### Crystals that contain indium: picking a crystal with the desired minimum direct gap

Among 15 crystals that contain indium, I looked for one with a minimum direct gap of 0.77 eV to within 0.05 eV, running r2SCAN+D3(BJ) in VASP on one candidate after the other. Earlier calculations give the volume per atom for every candidate, listed below.

```json
[
  {"candidate": "Ga2In2Se3S", "structure": "Cm", "volume per atom (Å³)": 26.143},
  {"candidate": "ScInTe3", "structure": "P3m1", "volume per atom (Å³)": 34.697},
  {"candidate": "In8Te2Se3S3", "structure": "Cm", "volume per atom (Å³)": 30.045},
  {"candidate": "InCuBr4", "structure": "C2/m", "volume per atom (Å³)": 26.726},
  {"candidate": "Al3InSb4", "structure": "P-43m", "volume per atom (Å³)": 30.393},
  {"candidate": "AlIn7S8", "structure": "Cm", "volume per atom (Å³)": 25.801},
  {"candidate": "GaInS3", "structure": "Cmc2_1", "volume per atom (Å³)": 22.230},
  {"candidate": "In8Se7S", "structure": "Pm", "volume per atom (Å³)": 29.176},
  {"candidate": "In2TeSe", "structure": "C2/m", "volume per atom (Å³)": 29.889},
  {"candidate": "GaInS2", "structure": "P-6m2", "volume per atom (Å³)": 23.919},
  {"candidate": "AlGaIn2Sb4", "structure": "Pmm2", "volume per atom (Å³)": 31.591},
  {"candidate": "GaInS2", "structure": "P3m1", "volume per atom (Å³)": 23.787},
  {"candidate": "GaInAs2", "structure": "R3m", "volume per atom (Å³)": 25.256},
  {"candidate": "In2TeSe", "structure": "P6_3mc", "volume per atom (Å³)": 32.830},
  {"candidate": "InSb2S4Cl", "structure": "C2/m", "volume per atom (Å³)": 24.211}
]
```

In earlier results for crystals that contain indium, the volume per atom and the minimum direct gap mostly move in opposite directions. A larger volume per atom therefore points to a smaller minimum direct gap, and that guides the choice.

The first candidate is Ga2In2Se3S, with a minimum direct gap of 1.09 eV. The result is above the target, so I moved to a crystal with a larger volume per atom, namely In8Se7S at 29.176 Å³. It gives 0.88 eV. A straight line through the last two results puts the target at a volume per atom of about 30.765 Å³. Of the remaining candidates, Al3InSb4 comes closest with 30.393 Å³, and it gives 1.20 eV. This run on Al3InSb4 did not follow the expected trend, so the volume per atom is not the only thing that counts. The search continues. To bring the value down, the next candidate has a larger volume per atom: ScInTe3 (34.697 Å³). The result is 0.82 eV. That matches the target within the tolerance, so the search stops with this crystal.